Search over biaxial strain in the (10-10) plane for a target volume per atom of Si4GeSn2C5 (P3m1)

The aim is a volume per atom of 14.26 Å³ for Si4GeSn2C5 (P3m1), within 0.04 Å³, and the biaxial strain in the (10-10) plane needed for it is determined by calculation (r2SCAN, VASP). Calculations can be carried out only at the following settings: 0, +1.2, +2.4 and +3.6 %.

A first run was made at 0 %, giving 13.74 Å³.

Because stretching a crystal usually gives it more volume, a value that is too low indicates on which side the next setting should lie. The run is therefore made with +1.2 %. It gives 13.99 Å³.

Drawing a straight line through the last two results gives about +2.5 % for the target. At +2.4 %, the nearest setting available, 14.25 Å³ was found.

This meets the target of 14.26 Å³: at +2.4 %, 14.25 Å³ was obtained, after three runs in all.